The Debye temperature of crystals of space group I4/mmm that contain ruthenium and the search for a set value

We have 11 crystals of space group I4/mmm that contain ruthenium. We want one whose Debye temperature is 430.73 K, give or take 9.00 K. The Debye temperature comes from MACE-MPA-0 calculations in MACE, one crystal after another. The mean atomic mass is already known for each candidate. The table lists it.

```json
[
  {"candidate": "Cr4Fe3RuN2", "mean atomic mass (u)": 50},
  {"candidate": "NiCu2Ru", "mean atomic mass (u)": 72},
  {"candidate": "Al3Ru4Mo", "mean atomic mass (u)": 73},
  {"candidate": "V7Ru", "mean atomic mass (u)": 57},
  {"candidate": "Al2Ru", "mean atomic mass (u)": 52},
  {"candidate": "Zr3RuN4", "mean atomic mass (u)": 54},
  {"candidate": "Ni3Ru4", "mean atomic mass (u)": 83},
  {"candidate": "Ca3Ru2O7", "mean atomic mass (u)": 36},
  {"candidate": "Ti2RuMo2", "mean atomic mass (u)": 78},
  {"candidate": "Ti3Ru2", "mean atomic mass (u)": 69},
  {"candidate": "BaRu2Bi2", "mean atomic mass (u)": 151}
]
```

Earlier results for crystals of space group I4/mmm that contain ruthenium give a useful rule. A higher mean atomic mass mostly comes with a lower Debye temperature. So the mean atomic mass guides the choice.

1. We calculate Ca3Ru2O7 first. It gives 447.58 K.
2. Too high. We move to a higher mean atomic mass and pick Cr4Fe3RuN2, whose mean atomic mass is 50 u. This gives 586.09 K.
3. Cr4Fe3RuN2 breaks the rule of thumb. Its result moved away from the target. Clearly mean atomic mass is not the only factor. We go on. Since the result is too high, we choose a crystal with a higher mean atomic mass. This is Ti2RuMo2, at 78 u. Its result is 426.93 K.

The result is within the tolerance of the target. We have found the crystal.